The task is to find which of 10 crystals of space group P4/mmm has a density of 3.13 g/cm³, to within 0.20 g/cm³. The density is calculated for one candidate at a time with r2SCAN+D3(BJ) in VASP. The mean atomic mass of each candidate is already known and is listed below.

<table>
<tr><th>candidate</th><th>mean atomic mass (u)</th></tr>
<tr><td>HgSnF6</td><td>54.2</td></tr>
<tr><td>GaInTe2</td><td>109.9</td></tr>
<tr><td>Na4SrTe2F2</td><td>52.5</td></tr>
<tr><td>NaBiS2</td><td>74.0</td></tr>
<tr><td>SrCaH4</td><td>22.0</td></tr>
<tr><td>ScAuO2</td><td>68.5</td></tr>
<tr><td>K2CdH2Br2</td><td>50.3</td></tr>
<tr><td>CsPbBr2Cl</td><td>107.1</td></tr>
<tr><td>CsPbBrCl2</td><td>98.2</td></tr>
<tr><td>Cs2CaH2Cl2</td><td>54.1</td></tr>
</table>

For crystals of space group P4/mmm, previous results indicate that the density is mostly higher where the mean atomic mass is higher. The choice of the next candidate follows this trend.

Starting with ScAuO2, the density comes out at 8.06 g/cm³.

The value exceeds the target. We therefore moved to SrCaH4, whose mean atomic mass is lower at 22.0 u, and obtained 2.47 g/cm³.

The value falls short of the target. We therefore moved to Na4SrTe2F2, whose mean atomic mass is higher at 52.5 u, and obtained 2.86 g/cm³.

Next comes HgSnF6, chosen for its higher mean atomic mass of 54.2 u because the last result was too low, and it yields 4.47 g/cm³.

Since the value is too high, the search moves to a lower mean atomic mass and takes Cs2CaH2Cl2 (54.1 u), which yields 2.90 g/cm³.

Search closed after five runs. On the results to date and the rule used to guide the search, the required crystal should have a mean atomic mass between 54.1 u and 54.2 u. None of the candidates not yet tried falls within that range. The nearest result was that of Cs2CaH2Cl2, at 2.90 g/cm³.